## Tuning the volume per atom of GaAlP2 (P-4m2) by share of Al replaced by Sc

Calculations with PBEsol, performed in SIESTA, are used to determine the share of Al replaced by Sc at which GaAlP2 (P-4m2) attains a volume per atom of 22.54 Å³, within 0.10 Å³. Calculations can be carried out only at the following settings: 0, 25, 50, 75 and 100 %.

Starting at 50 %, the calculation gives 21.77 Å³. This value is too low, and a single run does not show which way to go. A second run is therefore made at 25 %, giving 21.19 Å³. The straight line through the two most recent points crosses the target at about 83 %. A run at 75 %, the nearest available setting, gives 22.31 Å³. The previous step fell short of the target in the correct direction. A run further on, at 100 %, yields 22.85 Å³. Between the adjacent settings 75 % and 100 % the calculated value passes the target of 22.54 Å³, but neither result is within the tolerance. Interpolating linearly gives an estimated setting of about 86 %. The closest result obtained is that for 75 %, 22.31 Å³.